The task is to find the thickness of a film with (010) faces at which the mean nearest-neighbour distance of Ga (Cmce) reaches 2.60 Å, within 0.01 Å. Calculations with MACE-MPA-0 in MACE answer it. Only 7.6, 11.5, 15.3 and 19.1 Å can be used. Other settings are not available for runs.

The first run is at 15.3 Å. It gives 2.58 Å. The result lies below the target. A second setting is needed to see the trend. At 7.6 Å, the value is 2.65 Å. The target falls between the values at 7.6 Å and 15.3 Å. The next run goes in between, at 11.5 Å. The result is 2.60 Å. This lies within the tolerance. The search took three runs.